I tried to determine the number of layers at which MgCl2 (CdI2 type) reaches an electron affinity of 3.15 eV, allowing a deviation of 0.02 eV. All runs were done with LDA in GPAW with local orbitals. The atomic positions and cell shapes come from a relaxation that I had done before with rev-vdW-DF2. My calculations are limited to the settings 1, 2, 3 and 4 layers.

For a starting point I chose 1 layer. This gave 2.66 eV. I began with the extreme setting, but the value it gave was too low. All remaining settings lay on one side of it. With 2 layers I obtained 3.02 eV. To go further in the same direction, I ran 3 layers next and obtained 3.14 eV. Since this lies within the tolerance, I took it as the final result and stopped.